At which pressure does the volume per atom of BN (zinc blende) come to 5.898 Å³, within 0.005 Å³? Calculations with PBE, carried out in Quantum ESPRESSO, are used to answer this. The settings for which runs can be made are limited to 0, 1.5, 3 and 6 GPa. Values between or beyond these cannot be calculated.

The search begins at 0 GPa, where the result is 5.945 Å³. With the value too high, the choice of the next setting follows from physics: pressure lowers the volume per atom. The run at 3 GPa gives 5.898 Å³. The result agrees with the target of 5.898 Å³ within the tolerance, so the search is complete after two runs.